# Selecting a crystal with a target shear modulus from crystals of three elements

To identify a crystal with a shear modulus of 117.41 GPa (tolerance 6.00 GPa) among 11 crystals of three elements, PET-OMat-S calculations were run in UPET 0.3.1 for one candidate at a time. Values of the volume per atom from earlier calculations are given for all candidates in the table that follows.

```
candidate          volume per atom (Å³)
FeCoNi2 (R-3m)                   10.999
Be4CdSe5 (I-4m2)                 19.477
Ti3TaSi4 (Pmm2)                  15.230
Zr5C2N3 (C2/m)                   12.509
TaMoC2 (P-3m1)                   11.122
NaSrP (P4/nmm)                   33.255
TaSbO5 (Cmcm)                    18.778
Hf3Nb5N8 (Pmm2)                  11.188
Ni3Si2Ge (P2_1/m)                12.146
ZrRu2N3 (P-3m1)                  10.404
Li2TlPb (Heusler)                21.910
```

Candidates were selected using the trend found earlier for crystals of three elements: a larger volume per atom mostly came with a lower shear modulus. For Ni3Si2Ge, the first crystal calculated, the result was 55.36 GPa. The value was below the target. A crystal with a smaller volume per atom, FeCoNi2 at 10.999 Å³, was calculated next and yielded 86.20 GPa. Since the value fell short of the target, the next candidate had a smaller volume per atom. This was ZrRu2N3 (10.404 Å³), which gave 140.49 GPa. The search ended without a match. From the results obtained and the rule that guided the search, the volume per atom of the wanted crystal was expected to lie between 10.404 Å³ and 10.999 Å³, but none of the untried candidates fell in that range. The closest result was that of ZrRu2N3, at 140.49 GPa.